Target: volume per atom of 26.604 Å³, tolerance 0.500 Å³, among 14 crystals that contain chlorine. Volume per atom is computed per candidate, using SevenNet-0+D3(BJ) in SevenNet.

Candidates with their known mean atomic mass:

| candidate | mean atomic mass (u) |
|---|---|
| LuTlAsCl (R3m) | 122.43 |
| Cd2PCl (P3m1) | 72.81 |
| CaMgCd2Cl8 (P2_1/m) | 47.73 |
| SbI3Cl2F6 (P-1) | 57.28 |
| Cs2GePbCl6 (Fm-3m) | 75.84 |
| BeCl2 (Ibam) | 26.64 |
| SnCl4 (P2/c) | 52.10 |
| Zr2Cd2P3Cl3 (C2/m) | 60.65 |
| TiSnN2Cl2 (Pmm2) | 44.25 |
| Zn2NCl (P3m1) | 45.05 |
| ZnCl2 (P4_2/nmc) | 45.43 |
| Cs2ScAgCl6 (P4/mmm) | 63.13 |
| CsCdCl3 (cubic perovskite) | 70.33 |
| Ca2NCl (P-3m1) | 32.40 |

For crystals that contain chlorine, a higher mean atomic mass has mostly gone with a larger volume per atom in earlier results. That trend steers the selection.

Run 1, Cs2ScAgCl6: 29.094 Å³. The result is above target, so SnCl4, with a lower mean atomic mass of 52.10 u, is next. It gives 26.904 Å³. That matches the target of 26.604 Å³, so this crystal is the answer. Search closed after two runs.